This entry tracks the search for the strain along [001] under uniaxial stress that brings the transverse strain of PdSeS (P2_1/c) to 0.154 %, within 0.020 %, using rVV10 calculations in the unnamed plane-wave code. The available runs cover -1, -0.5, +0.5 and +1 %, and nothing in between or beyond.

A first calculation at +0.5 % comes out at −0.082 %.
The value so far is too low. Since a crystal that is stretched in one direction usually shrinks across it, the next setting to try is −1 %, which gives 0.194 %.
Since the target falls between the values at −1 % and +0.5 %, we try −0.5 %, which lies between the two, and get 0.098 %.
Between the neighbouring settings −1 % and −0.5 % the result passes the target of 0.154 %, but both miss it by more than the tolerance. So no setting fits. The closest one is −1 %, with 0.194 %, and a straight line between the two results crosses the target at about −0.79 %.